We sought the biaxial strain in the (111) plane at which the mean nearest-neighbour distance of SrSi2 (P4_132) reaches 2.5870 Å to within 0.0050 Å, using r2SCAN calculations in VASP 6.6.1. Runs are available at -4.5, -3, -1.5 and 0 % and at no other settings.

The first run was performed at 0 % and gave 2.6818 Å.

The next setting, -3 %, was selected on physical grounds: the value so far was too high, and stretching a crystal usually moves its atoms apart. This run gave 2.6190 Å.

The last two results, joined by a straight line, point to about -4.5 %. A calculation at the nearest available setting, -4.5 %, gave 2.5899 Å.

The result is within the tolerance, and no further runs were needed. In total the search took three runs.